### Finding the pressure at which Mg2SiGeN4 (I-4) reaches a set volume per atom

At which pressure does the volume per atom of Mg2SiGeN4 (I-4) reach 10.602 Å³, within 0.030 Å³? PET-OMAD-S calculations in UPET answer this. Calculations are available only at 0, 2.5, 5 and 10 GPa.

Starting at 0 GPa, the value is 11.197 Å³.
So far the result is too high. Because pressure lowers the volume per atom, the search moves to 5 GPa. The result there is 10.872 Å³.
The linear estimate from the last two runs is about 9.2 GPa. The closest setting available is 10 GPa, which gives 10.581 Å³.
That result meets the target of 10.602 Å³ within the tolerance. The search stops after three runs.

All runs described above are listed below in the order they were made.

```json
[
  {"pressure (GPa)": 0, "volume per atom (Å³)": 11.197},
  {"pressure (GPa)": 5, "volume per atom (Å³)": 10.872},
  {"pressure (GPa)": 10, "volume per atom (Å³)": 10.581}
]
```